For Si2PbC3 (P6_3mc), we search for the biaxial strain in the (11-20) plane that brings the density to 6.06 g/cm³. A result within 0.03 g/cm³ counts as a match. The method is PET-OMat-S, and the program is UPET. Only the following settings are possible for the runs: -3, -1.5, 0, +1.5 and +3 %.

The first run is at −3 %. It gives 6.66 g/cm³. The value so far is too high. We know that stretching a crystal usually lowers its density. So the next run used −1.5 %. It gave 6.53 g/cm³. From the last two runs, a straight line puts the target near +3.9 %. We use +3 %, which is nearest. This gives 6.08 g/cm³. This is within the tolerance, and the search is finished.